Goal: find the pressure at which NiRuSi2 (P4/mmm) has a volume per atom of 11.61 Å³ (±0.01 Å³). All runs used r2SCAN in VASP 6.6.1. Runs are only available at 0, 1.5, 3 and 6 GPa.

The first run, at 0 GPa, gives 11.68 Å³. So far the result is too high. Because pressure lowers the volume per atom, the setting moves to 3 GPa, which gives 11.55 Å³. A straight line through the last two runs reaches the target at about 1.6 GPa. The nearest available setting is 1.5 GPa, which gives 11.61 Å³. This is within the tolerance, and the search is done.